Crystals of space group P-1 screened for a target effective electron mass

Which of 14 crystals of space group P-1 has an effective electron mass of 0.913 mₑ, within 0.100 mₑ? To answer this, the effective electron mass is calculated with PBE in Quantum ESPRESSO 7.5 for one candidate after another.

Previous calculations provide the band gap for all candidates, summarised here.

| candidate | band gap (eV) |
|---|---|
| Pb2B2O5 | 2.69 |
| LiZnP2HO7 | 4.58 |
| Rb4SnO4 | 2.19 |
| Ag2CO3 | 1.09 |
| NaLiAg8Cl10 | 1.38 |
| Nb4AgBiO12 | 2.35 |
| NaLiSc4Au2O8 | 2.57 |
| Cd2B2O5 | 2.45 |
| Li3InMo2As2O14 | 2.86 |
| ScInN2 | 1.22 |
| Bi3AsO7 | 2.06 |
| YScIn2N4 | 0.84 |
| VBi2SbO8 | 1.14 |
| Sc2AlGaN4 | 1.06 |

In earlier results for crystals of space group P-1, the band gap and the effective electron mass mostly rise together, so that a larger band gap tends to mean a larger effective electron mass. The candidates are picked with this in mind. First, YScIn2N4 is calculated, giving 0.132 mₑ. The result is below the target. We therefore move to a crystal with a larger band gap, namely NaLiAg8Cl10 (1.38 eV), which gives 0.303 mₑ. This is too low, so the next candidate has a larger band gap: Bi3AsO7, whose band gap is 2.06 eV. It gives 0.955 mₑ. With this result, the search for a crystal near 0.913 mₑ is complete.